### The hunt through crystals that contain tungsten for a given formation energy

Among 11 crystals that contain tungsten, we look for one whose formation energy is -0.8336 eV/atom, give or take 0.0200 eV/atom, using PBE+D3(BJ) in the unnamed code to calculate one candidate after another.

Each candidate's volume per atom has been calculated before. The values are as follows.

```
candidate	structure	volume per atom (Å³)
ReW3Se6S2	P3m1	19.020
W4Te3S5	Cm	20.071
ZrHf2WSe3S5	Pm	21.291
WMoS4	Pm	17.308
TaW3Se6S2	P3m1	19.546
VW2Se2S4	Cm	17.867
WSnS4	P2/m	20.504
NbWO4	P-6m2	11.900
Ti3W2MoSe12	P-62m	20.387
WMoSe2S2	Cm	18.631
NbWTe4	Cm	24.718
```

Earlier results for crystals that contain tungsten show that those with a larger volume per atom mostly have a higher formation energy. This guides the choice of the next candidate. The search starts with Ti3W2MoSe12, whose formation energy turns out to be -0.7852 eV/atom. Since the result is too high, the search turns to W4Te3S5, whose volume per atom is smaller at 20.071 Å³. Its result is -0.6033 eV/atom. Contrary to the rule of thumb, W4Te3S5 lands further from the target, a sign that volume per atom alone does not decide the outcome. We go on. Since the result is too high, the search turns to WMoSe2S2, whose volume per atom is smaller at 18.631 Å³. Its result is -0.7998 eV/atom. A straight line through the last two results puts the target at a volume per atom of about 18.383 Å³. Of the crystals left, VW2Se2S4 comes nearest, at 17.867 Å³, and gives -0.8330 eV/atom. This crystal meets the target, and the search stops here.